The task is to find, among 12 crystals that contain barium, a crystal whose minimum direct gap is 3.75 eV to within 0.10 eV. I run HSE06@PBE calculations in GPAW for one candidate after another. Before these calculations, I relaxed the crystal structures with LDA.

The table below gives the mean atomic mass of each candidate, which is known in advance.

\begin{tabular}{lrr}
\hline
candidate & structure & mean atomic mass (u) \\
\hline
Ba2TaBiO6 & Fm-3m & 76.06 \\
BaSrHf2O6 & Amm2 & 67.79 \\
BaCaZr2O6 & Pm & 45.59 \\
Ba2TaBiO6 & I4/m & 76.06 \\
BaAu2Se4 & I4\_1/a & 121.02 \\
Ba3ZrHf2O9 & P4/mmm & 66.95 \\
BaSrZr2O6 & P4/mmm & 50.34 \\
BaCaZr2O6 & P4/mmm & 45.59 \\
BaZr2PbO6 & Pm & 62.30 \\
Ba2HfPbO6 & P4/mmm & 75.63 \\
BaSe & rock salt & 108.15 \\
BaZr2PbO6 & Pmm2 & 62.30 \\
\hline
\end{tabular}

I choose the next candidate using a trend from earlier results: in crystals that contain barium, a higher mean atomic mass mostly comes with a smaller minimum direct gap. My first calculation is for Ba3ZrHf2O9, and it gives 5.43 eV. The result lies above the target. Next I take BaSe, with a higher mean atomic mass of 108.15 u, and obtain 2.91 eV. The value falls short of the target, so I move to Ba2TaBiO6 (Fm-3m), whose mean atomic mass of 76.06 u is lower. The calculation gives 3.75 eV. That matches the target of 3.75 eV, and I stop after three runs.